**The elastic constant C11 of crystals that contain hafnium: finding a match to a target**

The target is an elastic constant C11 of 183.27 GPa, within 10.00 GPa, among 13 crystals that contain hafnium. Each candidate is calculated separately with PBEsol in Quantum ESPRESSO 7.5.

Known values of formation energy from earlier calculations:

```
candidate	formation energy (eV/atom)
SrHfS3 (cubic perovskite)	-1.74
HfNi2Si2 (I4/mmm)	-0.82
HfMoSi (P3m1)	-0.12
HfNi2 (cubic Laves)	-0.50
HfOs (CsCl type)	-0.67
HfCu (CsCl type)	-0.10
HfMoN (P3m1)	-0.93
HfC (rock salt)	-1.02
HfIrSb (half-Heusler)	-0.91
Hf2Hg (I4/mmm)	-0.20
HfPtRuSi2 (I-4m2)	-0.84
Zr2HfCN2 (I4/mmm)	-1.68
Hf2CN (P4/mmm)	-1.55
```

Among crystals that contain hafnium, a higher formation energy mostly goes with lower values of elastic constant C11, according to earlier results. The search uses this.

First comes HfMoN, which gives 445.61 GPa. This is above the target. A candidate with a higher formation energy should help, and HfCu has one, at −0.10 eV/atom. Its result is 162.48 GPa. The value is too low, so Hf2Hg is tried next for its lower formation energy of −0.20 eV/atom. It gives 188.57 GPa. This is the crystal that was looked for, and the search ends.